This section follows a search for the biaxial strain in the (010) plane at which the density of Sr4ZrTi3O12 (Pmmm) equals 5.12 g/cm³ within 0.01 g/cm³, using PET-MAD-S 1.6 in UPET 0.3.1. We cannot choose the setting freely, because runs are possible only at -0.5, 0, +0.5 and +1 %.

At 0 %, the starting point, the result is 5.16 g/cm³. Our current result is too high. We know from physics that stretching a crystal usually lowers its density. This points to +1 % as the next setting, and the calculation gives 5.09 g/cm³. A linear estimate based on the last two runs places the target at roughly +0.57 %. At +0.5 %, the closest setting we can use, the result is 5.12 g/cm³. The result therefore meets the target of 5.12 g/cm³ within the tolerance, and we end the search.